Among 12 crystals of space group P4/mmm, the search is for one with a reflectance at 589 nm of 28.3 % within 0.7 %, using r2SCAN calculations in VASP, one candidate at a time. Earlier calculations give the minimum direct gap of each candidate, as listed below.

```
candidate,minimum direct gap (eV)
HfSnPb2O6,3.009
CsMg4AsN2,0.855
LaYAl2O6,4.081
Ca6SiSnO2,0.146
ZrSnPb2O6,2.962
TaAlPb2O6,1.855
CaMg2SbN,0.465
ZrGe2SnO6,1.932
Mg3BN3,0.844
CaMg2AsN,0.400
CaMg2PN,0.641
Sr2ZrSnO6,3.750
```

The choice draws on earlier results for crystals of space group P4/mmm: those with a larger minimum direct gap mostly show a lower reflectance at 589 nm.

The first candidate is ZrGe2SnO6, with a reflectance at 589 nm of 25.2 %.

Too low. Next comes CsMg4AsN2, whose minimum direct gap is smaller, at 0.855 eV, and its result is 20.2 %.

Moving away from the target, the result for CsMg4AsN2 goes against the rule of thumb, and the minimum direct gap is evidently not all that counts. The search goes on. Since the result is below the target, the next candidate has a smaller minimum direct gap. The choice is CaMg2AsN (0.400 eV), which gives 29.8 %.

Drawing a straight line through the two latest results gives a minimum direct gap of about 0.471 eV. Among the remaining crystals, CaMg2SbN (0.465 eV) is nearest, with a result of 32.0 %.

This does not follow the rule of thumb: CaMg2SbN lies further from the target than before, so more than the minimum direct gap is involved. The search continues. With the result too high, Mg3BN3 is chosen for its larger minimum direct gap of 0.844 eV. It yields 13.8 %.

The last two results, joined by a straight line, point to a minimum direct gap near 0.542 eV. Next is CaMg2PN, whose minimum direct gap of 0.641 eV is closest, and it gives 28.6 %.

Its value matches the target of 28.3 % within the tolerance, so the search ends here.